The goal is a mean nearest-neighbour distance of 2.63 Å, within 0.01 Å, for Ca3H2I4 (I4/mmm), and the setting we vary is the pressure. All runs use PBE in SIESTA. Runs are only possible at the following settings: 0, 1.5, 3 and 6 GPa.

The first run, at 0 GPa, gives 2.65 Å. Our current value is too high. Physics points the way here: pressure usually brings the atoms closer together. Following that, we moved to 3 GPa and obtained 2.60 Å. A linear estimate based on the last two runs suggests about 1.2 GPa, so the next run is at 1.5 GPa, which comes out at 2.62 Å. This meets the tolerance, and the search is finished.